**Matching a desired maximum zone-centre phonon frequency without LO shift within crystals that contain bromine**

Calculations with SevenNet-l3i5 in SevenNet 0.13.0 were performed for one candidate at a time, in order to identify among 15 crystals that contain bromine one whose maximum zone-centre phonon frequency without LO shift is 171.7 cm⁻¹, within 20.0 cm⁻¹.

Each candidate's mean atomic mass, known beforehand, is shown below.

| candidate | mean atomic mass (u) |
|---|---|
| ZnHgAsBr (P3m1) | 105.2 |
| VCu2BrN2 (P-6m2) | 47.7 |
| KAgBr2 (P-3m1) | 76.7 |
| K2OsBrCl5 (I4mm) | 58.4 |
| V2PtP2Br2 (C2/m) | 74.1 |
| Li2BrCl (P3m1) | 32.3 |
| Tl6Br5Cl (C2/m) | 138.4 |
| NaBiBr2F2 (P4mm) | 71.6 |
| BaSrBrN (R3m) | 79.7 |
| K3SiBr7 (P4/mbm) | 64.1 |
| Cu2H3BrO3 (R-3m) | 28.7 |
| Cu2BrN (P-4m2) | 55.3 |
| GaSnBr5 (Immm) | 84.0 |
| CsKSn2Br6 (P4/mmm) | 88.9 |
| Mg2PBr (P3m1) | 39.9 |

Earlier results for crystals that contain bromine show that those with a higher mean atomic mass mostly have a lower maximum zone-centre phonon frequency without LO shift. This relation was used to guide the choice of candidates.

First, Cu2H3BrO3 was calculated, yielding a maximum zone-centre phonon frequency without LO shift of 3301.4 cm⁻¹.

A crystal with a higher mean atomic mass was needed after this high value, and Tl6Br5Cl, at 138.4 u, was calculated, giving 83.9 cm⁻¹.

As the value fell short of the target, CsKSn2Br6, whose mean atomic mass is lower at 88.9 u, was calculated next and gave 147.2 cm⁻¹.

Drawing a straight line through the last two results gives a mean atomic mass of about 69.7 u. Calculation of NaBiBr2F2, the nearest remaining candidate at 71.6 u, yielded 262.9 cm⁻¹.

A straight line through the last two results indicates a mean atomic mass near 85.2 u. Among those left, GaSnBr5 (84.0 u) is nearest and gave 162.9 cm⁻¹.

This crystal is thus the one that was looked for, and no further candidates were calculated.